The task is to find out at which strain along [010] under uniaxial stress the uniaxial stress of BaZrHfPbO6 (Pmmm) equals 2.0 GPa, within 0.4 GPa, using calculations with MACE-MPA-0+D3(BJ) in MACE 0.3.16. We can only run the calculations at the following settings: -2, -1, +1 and +2 %. Values in between are not available.

For a start, we try +2 %, which gives 4.1 GPa.

So far the value is too high. Here some physics helps: more stretching needs more tensile stress. Following that, we try -1 % and get -2.1 GPa.

A straight line through the last two runs reaches the target at about +1.0 %. The nearest setting available is +1 %, and it gives 2.1 GPa.

Good, that lies within the tolerance of the target value. The search ends here.

To sum up, this table shows each run we made, in the same order as in the text.

| strain (%) | uniaxial stress (GPa) |
|---|---|
| 2 | 4.1 |
| -1 | -2.1 |
| 1 | 2.1 |